Maximum zone-centre phonon frequency without LO shift across crystals that contain palladium: searching for a target value

The question is which of 9 crystals that contain palladium has a maximum zone-centre phonon frequency without LO shift of 188 cm⁻¹, within 7 cm⁻¹. The maximum zone-centre phonon frequency without LO shift is calculated with SevenNet-l3i5 in SevenNet 0.13.0, one candidate at a time.

The mean nearest-neighbour distance of every candidate is available from previous calculations, listed below.

| candidate | structure | mean nearest-neighbour distance (Å) |
|---|---|---|
| Cu3Pd3Sn2 | R-3m | 2.6599 |
| CoAg4PdSn2 | Pm | 2.8197 |
| Ni2Pd | P-3m1 | 2.5164 |
| LiGa2Pd | Heusler | 2.6834 |
| FeCoNiPd | P2/m | 2.5753 |
| Pd2Pt2Si3Ge | Pm | 2.4713 |
| Pd3Pt3Si2 | Pmmm | 2.7229 |
| PdRu3Si2Ge2 | Pm | 2.4511 |
| Li2Pd3TeO8 | R-3m | 1.9916 |

What helps in picking candidates is that, for crystals that contain palladium, earlier results mostly pair a larger mean nearest-neighbour distance with a lower maximum zone-centre phonon frequency without LO shift.

The first candidate is CoAg4PdSn2, and its maximum zone-centre phonon frequency without LO shift comes out at 165 cm⁻¹.

Too low. A smaller mean nearest-neighbour distance should help, so LiGa2Pd is next, with a mean nearest-neighbour distance of 2.6834 Å, and it gives 330 cm⁻¹.

The linear estimate through the last two runs is a mean nearest-neighbour distance near 2.8007 Å. The best match left is Pd3Pt3Si2, with 2.7229 Å, giving 235 cm⁻¹.

Result after three runs: no crystal found. What we computed and the rule behind the search both point to a mean nearest-neighbour distance between 2.7229 Å and 2.8197 Å for the crystal we are after. Every untried candidate falls outside that range. The closest was CoAg4PdSn2, at 165 cm⁻¹.